Task: among 10 crystals that contain tellurium, find one with a band gap of 4.17 eV, within 0.08 eV. Method: r2SCAN0. Program: VASP. One candidate per run. Before these calculations, the structures had been relaxed with HSE06. Known mean atomic mass of the candidates:

```
candidate   structure  mean atomic mass (u)
Zn2AlCuTe4       Aem2                 91.46
AlGaTeS2         P4_3                 57.69
AlGaTeS2         Imm2                 57.69
CdCu2SiTe4       Ama2                 97.25
AlGaTeS2           Cc                 57.69
Zn2AlCuTe4       Ama2                 91.46
AlGaTeS2         Pmm2                 57.69
Zn2AlCuTe4        I-4                 91.46
HgTe           P3_221                164.09
Zn2AlCuTe4      I-42m                 91.46
```

For crystals that contain tellurium, earlier results link mean atomic mass and band gap. A higher mean atomic mass mostly comes with a smaller band gap. The choice below follows this.

The first candidate, Zn2AlCuTe4 (Ama2), gives 2.39 eV.

The result is too low. Next is a crystal with a lower mean atomic mass: AlGaTeS2 (P4_3), with 57.69 u. It gives 4.17 eV.

This crystal is the one sought. The search ends.